A search among crystals of space group P2_1/m for a chosen density

Calculations in UPET 0.3.1 with PET-OMat-S+D3(BJ) give the density of one candidate at a time. The search covers 14 crystals of space group P2_1/m. The target is 2.46 g/cm³, within 0.20 g/cm³.

Each candidate comes with a known mean atomic mass:

```
candidate,mean atomic mass (u)
SnH9C3I,20.8
SnH9C3Cl,14.2
Sc3InN4,38.2
Ge2SnN4,45.7
ZrS3,46.9
HfS3,68.7
BiSbSe2I2,123.7
TiS3,36.0
HfSnO4,60.2
BiSbTe3,142.7
P4S5,31.6
W2Se3S,106.1
BaCSNCl,46.2
ZnSCl,44.3
```

We can use a trend here. Earlier results for crystals of space group P2_1/m show that the density is mostly higher where the mean atomic mass is higher. This points to the next candidate.

First up: HfS3, with a density of 5.76 g/cm³.

That is too high. So a crystal with a lower mean atomic mass comes next: SnH9C3Cl, whose mean atomic mass is 14.2 u. It gives 2.03 g/cm³.

The linear estimate is a mean atomic mass of about 20.5 u. Nearest among the rest is SnH9C3I, with 20.8 u. Its result is 2.57 g/cm³.

This is within the tolerance. It is the crystal we were looking for.